### Search over share of Se replaced by S for a chosen lattice parameter b of ThSe3 (P2_1/m)

Target: a lattice parameter b of 4.239 Å for ThSe3 (P2_1/m), within 0.004 Å. Calculations with r2SCAN+D3(BJ) in the unnamed plane-wave code search over share of Se replaced by S. Runs can be made at 0, 33.3, 50, 83.3 and 100 % and at no other settings.

Run one: 33.3 %, with 4.203 Å.

This is below the target. To find the direction, a second run follows at 0 %, giving 4.239 Å.

The result lies within tolerance, and the search is complete after two runs.